Which of 11 crystals that contain germanium reaches an effective hole mass of 3.0 mₑ, within 0.1 mₑ? Each candidate is calculated in turn with LDA in SIESTA. All structures used here had previously been relaxed with r2SCAN. The band gap of each candidate, known from earlier calculations, is listed below.

```
candidate    structure  band gap (eV)
ZnGeO3             R3c          1.724
Ga4GeO8           C2/m          2.132
ZnCdGe2O6           R3          1.230
Ge2PbTe2Se          Cm          0.460
Zr3Ge3N8           P-6          1.384
Si7Ge               Cm          0.469
Hf4NiPt3Ge4        R3m          0.800
HfGeN2O             Cc          3.407
Ge8Te5Se3           Cm          0.309
Zr4NiPt3Ge4        R3m          0.883
Si5GeN8             Pm          3.913
```

Since earlier results for crystals that contain germanium mostly pair a larger band gap with a larger effective hole mass, the search is steered accordingly.

1. The calculation for ZnCdGe2O6, taken first, yields 1.9 mₑ.
2. The result is too low, which points to a larger band gap. The next candidate is therefore Ga4GeO8, with a band gap of 2.132 eV, and it gives 3.0 mₑ.

With this value inside the tolerance, the search is complete after two runs.